We seek the biaxial strain in the (001) plane at which MnFeAs (P4/nmm) attains a maximum atomic spin moment of 2.959 μB to within 0.005 μB, determining it through PBEsol calculations in Quantum ESPRESSO. Calculations are available only at 0, +0.5, +1 and +1.5 %, so the answer has to be drawn from these settings.

At +0.5 %, the initial calculation yields 2.994 μB. This value is too high, and since a single run cannot show which direction to take, a second run is made at 0 %, giving 2.962 μB. Since this meets the target of 2.959 μB within the tolerance, the search ended here, having required two runs in all.